Among 12 crystals that contain cobalt, we seek a crystal whose formation energy equals -0.454 eV/atom to within 0.090 eV/atom. Candidates are calculated one after the other with PBEsol, using SIESTA. Values of the mean nearest-neighbour distance are available for every candidate from prior calculations. They are given in the table.

| candidate | structure | mean nearest-neighbour distance (Å) |
|---|---|---|
| NaCoF3 | Cmcm | 2.07 |
| Ca2CoCl2O2 | I4/mmm | 2.28 |
| Ta2CoNi | Pmmm | 2.66 |
| HfCoSi | half-Heusler | 2.48 |
| MnFeCoPt | P4mm | 2.49 |
| Cr3Co2O5 | R-3m | 2.07 |
| Co3Ni2 | C2/m | 2.43 |
| ZnCoRuSi | F-43m | 2.49 |
| Mn5Co4Pd | P4/mmm | 2.47 |
| Fe2CoPt | I4/mmm | 2.58 |
| CoSe | NiAs type | 2.42 |
| CoSi | NiAs type | 2.30 |

For crystals that contain cobalt, previous calculations indicate that the formation energy is mostly higher where the mean nearest-neighbour distance is larger. The candidates are selected on this basis.

The first calculation, for CoSe, yields a formation energy of -0.064 eV/atom. Being above the target, the result points to a crystal with a smaller mean nearest-neighbour distance. For CoSi, with 2.30 Å, the calculation gives -0.419 eV/atom. This is the crystal that was looked for, and the search stops here.